We looked for the biaxial strain in the (100) plane that brings the minimum direct gap of BiSbS3 (C2) to 1.506 eV (tolerance 0.008 eV), calculating with PBE in VASP. Only 0, +1.2, +2.4 and +3.6 % can be used as settings for the runs.

At 0 % the result is 1.609 eV.

Starting from an extreme setting gave a value above the target. That leaves only the settings on one side, and +2.4 % comes next, at 1.509 eV.

That falls within the tolerance, which ends the search after two runs.